We looked for the biaxial strain in the (0001) plane at which the density of states near the Fermi level of Ta2NbO6 (P-3m1) comes to 0.698 states/eV per atom, give or take 0.030 states/eV per atom. All runs were done with PBE in CP2K. Runs exist for -2.4, -1.2, 0, +1.2 and +2.4 % and for no other settings.

A first calculation at 0 % comes out at 0.554 states/eV per atom. The target is higher than that, but one point isn't enough to know which way to go. A run at +1.2 % gives 0.502 states/eV per atom. Drawing a straight line through the last two results puts the target near -3.3 %. The nearest setting we can use is -2.4 %, with a result of 1.029 states/eV per atom. The target lies between the results at -2.4 % and 0 %, so the next run is at -1.2 %, in between. It gives 0.713 states/eV per atom. That counts as a match for the target, and the search ends here after four runs. By interpolation between runs, the setting for exactly 0.698 states/eV per atom is about -1.09 %.